Hf2Au (I4/mmm): the biaxial strain in the (001) plane for a given Fermi velocity

Wanted is the biaxial strain in the (001) plane at which the Fermi velocity of Hf2Au (I4/mmm) comes to 4.61 ×10⁵ m/s, give or take 0.03 ×10⁵ m/s. The answer comes from calculations with PBE in VASP. The available settings are limited to -1.5, -0.75, 0, +0.75 and +1.5 %.

The first run, at 0 %, gives 4.84 ×10⁵ m/s. The value is too high. A single run gives no direction, so the next try is at +1.5 %. The result is 4.38 ×10⁵ m/s. Joined by a straight line, the last two runs reach the target at about +0.75 %. So the next run is at +0.75 %, the nearest setting available. It gives 4.62 ×10⁵ m/s. This matches the target of 4.61 ×10⁵ m/s within the tolerance. The search stops here.